We want to find the shear strain between [001] and [110] at which SnO2 (rutile) has a mean nearest-neighbour distance of 2.0590 Å, give or take 0.0005 Å. To get there we run HSE06 calculations in the unnamed code. The list of possible settings is short: 0, +1.2, +2.4 and +3.6 %. Nothing outside that list can be run.

We begin at +3.6 %, which gives 2.0487 Å. Starting at the edge of the available settings gave a value below what we want. Nothing lies past that edge, so the search can only continue inward, with +2.4 %. That run gives 2.0521 Å. The linear estimate from the last two runs is about 0.0 %. We take 0 %, the nearest setting we have, which gives 2.0587 Å. That falls within the tolerance, so we are done.